## Finding a match for a specified minimum direct gap among sheets that contain zirconium

To find a crystal among 13 sheets that contain zirconium whose minimum direct gap equals 1.849 eV within 0.050 eV, we calculated the minimum direct gap candidate by candidate using LDA in GPAW 26.7.0. Earlier calculations provide the mean nearest-neighbour distance for each candidate, and these values are collected in the following table.

| candidate | mean nearest-neighbour distance (Å) |
|---|---|
| ZrSn2S6 | 2.534 |
| ZrHfI2N2 | 2.420 |
| ZrI2 | 2.882 |
| Zr2PtSe6 | 2.555 |
| ZrPtSe2S2 | 2.449 |
| ZrO2 | 2.082 |
| ZrSn2Se6 | 2.665 |
| Zr2HfSe6 | 2.637 |
| Zr2PtSnS8 | 2.438 |
| ZrBr2 | 2.702 |
| ZrHfAs2I2 | 2.760 |
| ZrCl2 | 2.564 |
| ZrHf4S10 | 2.511 |

The choice of candidates was guided by earlier results for sheets that contain zirconium, in which a larger mean nearest-neighbour distance mostly goes together with a smaller minimum direct gap.

The initial calculation, for ZrI2, gives 0.539 eV. As the value lies below the target, the search continued with ZrSn2Se6, which has a smaller mean nearest-neighbour distance of 2.665 Å and gives 0.714 eV. The value falls short of the target, and we therefore selected ZrPtSe2S2, whose mean nearest-neighbour distance of 2.449 Å is smaller. Its calculation gives 0.843 eV. This is below the target, so we turned to a crystal with a smaller mean nearest-neighbour distance, namely ZrHfI2N2 (2.420 Å), which gives 1.877 eV. With agreement within the tolerance, this crystal is the one sought, found after four runs.